Search over share of As replaced by Sb for InAs (zinc blende), target lattice parameter a 6.612 Å within 0.020 Å, using RPBE+D3 in VASP. The settings are limited to 0, 25, 50, 75 and 100 %.

Run 1, at 75 %, gives 6.498 Å.

The value is below target. One run does not show which way to go, so 100 % is tried next, giving 6.607 Å.

That meets the target of 6.612 Å within tolerance after two runs. Search complete.